The task is to find the biaxial strain in the (0001) plane that gives TiCo6Mo (P-6m2) a volume per atom of 10.660 Å³ within 0.020 Å³. Each run is an r2SCAN calculation in VASP. Calculations can only be done at -3, -2, -1 and 0 %.

A first calculation at 0 % returns 11.144 Å³. So far the value is too high. The next setting follows from the fact that stretching a crystal usually gives it more volume, which points to -2 %. Its result is 10.829 Å³. From the last two runs, a linear estimate lands at about -3.1 %. At -3 %, the closest setting available, the result is 10.669 Å³. This is close enough to 10.660 Å³, and the search ends after three runs.